We look among 8 sheets that contain gallium for one whose band gap is 2.30 eV, to within 0.02 eV. Each candidate is calculated separately with PBEsol+D3(BJ) in GPAW 26.7.0.

From earlier calculations, the mean nearest-neighbour distance of each candidate is already known:

| candidate | form | mean nearest-neighbour distance (Å) |
|---|---|---|
| GaSe | parallel, Se over Se | 2.4409 |
| Ga2TeSe | turned 180°, Se over a hollow | 2.4890 |
| Al4Ga2Te3Se3 | single layer | 2.5100 |
| Ga2NCl | single layer | 2.0068 |
| AlGaTeSe | single layer | 2.5033 |
| GaS | 4 layers | 2.3363 |
| AlGa5Te3Se3 | single layer | 2.4955 |
| Ga2SeS | 2 layers | 2.3939 |

Earlier results for sheets that contain gallium show that those with a larger mean nearest-neighbour distance mostly have a smaller band gap. That guides the choice here. Starting with AlGaTeSe, we get a band gap of 1.56 eV. Below target. Next is GaS, with a smaller mean nearest-neighbour distance of 2.3363 Å. Result: 1.59 eV. Too low. So next a crystal with a smaller mean nearest-neighbour distance: Ga2NCl, whose mean nearest-neighbour distance is 2.0068 Å. It gives 2.29 eV. That settles it. This crystal is the one looked for.